### Which biaxial strain in the plane normal to [001] gives the wanted pressure for C (diamond)

I looked for the biaxial strain in the plane normal to [001] at which C (diamond) has a pressure of -13.73 GPa, within 2.00 GPa. The runs used PBE in the unnamed plane-wave code. The calculations can only be done at -2.5, -2, -1.5, -1, +1 and +2 %, so those are the values to pick from.

The starting point was -2.5 %, which gave 20.97 GPa. So far the value is too high. Since stretching a crystal lowers the pressure in it, the next setting should be -1.5 %. It gives 12.12 GPa. Drawing a straight line through the last two points gives about +1.42 %. The closest I could run was +1 %, which gave -7.35 GPa. A linear estimate from the last two runs puts the target near +1.82 %. I used +2 %, the closest setting available. The result was -14.16 GPa. This lies within the tolerance of the target. The search took four runs.